Out of 11 crystals of space group P4mm, we want one whose entropy at 298 K comes to 30.24 J/(K·mol of atoms), with a tolerance of 0.20 J/(K·mol of atoms). The entropy at 298 K is computed with PBEsol in VASP 6.6.1, one candidate after another. The table below lists the mean atomic mass of each candidate, which is already known.

```
candidate,mean atomic mass (u)
TiAlNiRu,58.7
Al3NiPtRh,72.9
Sr2H2BrCl,48.8
Al3PtRhIr,95.2
Al3NiRhRu,57.3
Y2ScInN4,49.2
TiAlRhRu,69.7
Al3PtRhRu,80.0
PbTiO3,60.6
Al3NiIrRu,72.2
Al3CoNiRu,49.9
```

Within crystals of space group P4mm, earlier results link the two properties. Crystals with a higher mean atomic mass mostly have a higher entropy at 298 K, and we pick the next candidate with this in mind.

Our first candidate, Al3NiRhRu, gives an entropy at 298 K of 24.57 J/(K·mol of atoms).

That is too low, so we move to a crystal with a higher mean atomic mass: Al3PtRhIr, at 95.2 u. It gives 30.25 J/(K·mol of atoms).

That matches the target within the tolerance, and the search ends with this crystal.